The aim is to find, among 14 crystals that contain nickel, one with a product of resistivity and mean free path of 8.7 ×10⁻¹⁶ Ω m², within 0.5 ×10⁻¹⁶ Ω m². Candidates are calculated one after the other with PBEsol in VASP. Earlier calculations give the volume per atom of each candidate:

| candidate | volume per atom (Å³) |
|---|---|
| VNiSi (half-Heusler) | 13.272 |
| Al3CoNiPt (P4mm) | 12.432 |
| Hf2Ni (I4/mcm) | 17.183 |
| ZrCoNiSi2 (I-4m2) | 13.297 |
| NbAl3Ni2 (P4/mmm) | 13.226 |
| NiCu3 (I4/mmm) | 11.050 |
| NiRh2 (I4/mmm) | 12.536 |
| TiAlNi2 (Heusler) | 12.362 |
| NiPdGe (P4/nmm) | 13.289 |
| FeNi2Pt (P2/m) | 11.978 |
| NiCu (P4/mmm) | 10.793 |
| Al5Ni (C2/m) | 14.642 |
| LaNi2P2 (I4/mmm) | 14.909 |
| CoNiCu2 (R-3m) | 10.825 |

Earlier results for crystals that contain nickel show that those with a larger volume per atom mostly have a larger product of resistivity and mean free path. This guides the choice of candidates. The first candidate is NbAl3Ni2. Its product of resistivity and mean free path comes out as 12.1 ×10⁻¹⁶ Ω m². This is too high, so the next candidate has a smaller volume per atom: Al3CoNiPt, with 12.432 Å³. It gives 12.0 ×10⁻¹⁶ Ω m². The value is too high. The candidate FeNi2Pt has a smaller volume per atom, 11.978 Å³, and its result is 7.0 ×10⁻¹⁶ Ω m². A straight line through the last two results puts the target at a volume per atom of about 12.132 Å³. Of the remaining candidates, TiAlNi2 comes nearest (12.362 Å³) and gives 8.9 ×10⁻¹⁶ Ω m². The search ends with this crystal.